Which of 11 crystals of space group P-3m1 that contain ruthenium has a density of 9.32 g/cm³, within 0.40 g/cm³, is determined by calculating the density for one candidate at a time with r2SCAN in GPAW. Values of mean atomic mass, already known, are tabulated for the candidates below.

```
candidate,mean atomic mass (u)
RuMo,98.5
RuMo2Si6,51.3
HfRuN2,76.9
Co2RuSi6,43.0
Nb2RuN3,54.8
RhRu,102.0
TiNb3Al2Ru6,82.2
IrRu3,123.9
Nb4AlRuC2,65.5
IrRu,146.6
Ru2SiGe,75.7
```

Among crystals of space group P-3m1 that contain ruthenium, a higher mean atomic mass has mostly gone with a higher density in earlier results. The choice of candidate is guided by this.

The search starts with Co2RuSi6, which gives 5.35 g/cm³. As the last value lies below the target, HfRuN2, with a higher mean atomic mass of 76.9 u, follows. It yields 11.50 g/cm³. By linear estimate, the target corresponds to a mean atomic mass of about 64.9 u. The next candidate is therefore Nb4AlRuC2, whose mean atomic mass is 65.5 u. It gives 7.68 g/cm³. From a straight line through the two most recent points, a mean atomic mass of about 70.4 u is expected to meet the target. Among those left, Ru2SiGe (75.7 u) is nearest, and its result is 9.63 g/cm³. The crystal sought is thereby found, and no further candidates are examined.